### Selection from crystals that contain zirconium for a given formation energy

10 crystals that contain zirconium are candidates. Target formation energy: -1.7556 eV/atom, within 0.1000 eV/atom. Each is calculated in turn with PBEsol in Quantum ESPRESSO 7.5.

Mean nearest-neighbour distance for each candidate, from earlier calculations:

```
candidate        structure  mean nearest-neighbour distance (Å)
Zr5CN4                I4/m                                2.281
Sr2ZrHfO6             C2/m                                2.158
ZrTaVSi6                P2                                2.537
ZrTi4N5               Immm                                2.109
ZrHfTaN3              P3m1                                2.217
ZrGe2O6               C222                                1.764
Zr2Ti3Nb             P-6m2                                2.773
ZrInAu        half-Heusler                                2.781
ZrTi2VSi6Ge2            C2                                2.527
Zr2TiSiO8            I-4m2                                1.783
```

Earlier results for crystals that contain zirconium show that those with a larger mean nearest-neighbour distance mostly have a higher formation energy. This guides the choice. Start with ZrTi4N5. Its formation energy is -1.9203 eV/atom. The result is too low, so Sr2ZrHfO6 follows, its mean nearest-neighbour distance larger at 2.158 Å. Result -3.4430 eV/atom. Contrary to the guide, Sr2ZrHfO6 is further off. Mean nearest-neighbour distance alone does not set the result. Continuing. With the value too low, Zr2Ti3Nb is chosen next for its larger mean nearest-neighbour distance of 2.773 Å. The calculation returns 0.1100 eV/atom. The last two results, joined by a straight line, reach the target at a mean nearest-neighbour distance of approximately 2.450 Å. The next candidate is therefore ZrTi2VSi6Ge2 (2.527 Å), giving -0.5752 eV/atom. Linear estimate from the last two results: mean nearest-neighbour distance about 2.103 Å. Closest remaining is ZrHfTaN3, at 2.217 Å, giving -1.6871 eV/atom. It is within tolerance, so this is the crystal sought.